For Si6GeSn (R3m), the question is which pressure brings the mean nearest-neighbour distance to 2.3960 Å within 0.0020 Å. Calculations with PBE in VASP were used to find out. Because the available runs cover just 0, 1, 2 and 3 GPa, the question can only be answered to the resolution of these settings.

The search began with a run at 0 GPa, giving 2.4213 Å. It is known that pressure usually brings the atoms closer together. As the result up to this point was too high, this pointed towards 1 GPa, which gave 2.4108 Å.

The last two runs, joined by a straight line, point to about 2.4 GPa. At 2 GPa, the closest setting to that, the value is 2.4009 Å. The last step went the right way but not far enough, so the next run was further on, at 3 GPa. It gives 2.3915 Å. None of the available settings met the tolerance. The target, 2.3960 Å, lies between the results for 2 GPa and 3 GPa, two neighbouring settings, and 3 GPa comes closest with 2.3915 Å. Drawing a straight line between the two results gives an estimate of about 2.5 GPa for the target.